### Screening crystals that contain lutetium for a given maximum zone-centre phonon frequency without LO shift

Among 11 crystals that contain lutetium, a crystal is sought whose maximum zone-centre phonon frequency without LO shift is 425.36 cm⁻¹ ± 20.00 cm⁻¹. Candidates are calculated one by one with r2SCAN in VASP.

For every candidate the mean atomic mass is available in advance:

| candidate | structure | mean atomic mass (u) |
|---|---|---|
| LuTlO2 | R-3m | 103 |
| Lu2O3 | R3m | 80 |
| LuZrHf2 | Pmm2 | 156 |
| LuB2 | P6/mmm | 66 |
| LuNi2Si2 | I4/mmm | 70 |
| LuTaO4 | R-3m | 70 |
| LuYAl2O6 | P-3m1 | 41 |
| LuScIn2N4 | P2/m | 63 |
| LuIr | CsCl type | 184 |
| LuS | rock salt | 104 |
| Lu3AlC | Pm-3m | 113 |

The choice is guided by earlier results for crystals that contain lutetium, in which a higher mean atomic mass was mostly accompanied by a lower maximum zone-centre phonon frequency without LO shift. Run 1: LuTlO2, 488.58 cm⁻¹. The result exceeds the target. The next candidate has a higher mean atomic mass: Lu3AlC (113 u), giving 405.93 cm⁻¹. This is the crystal sought. The search is complete after two runs.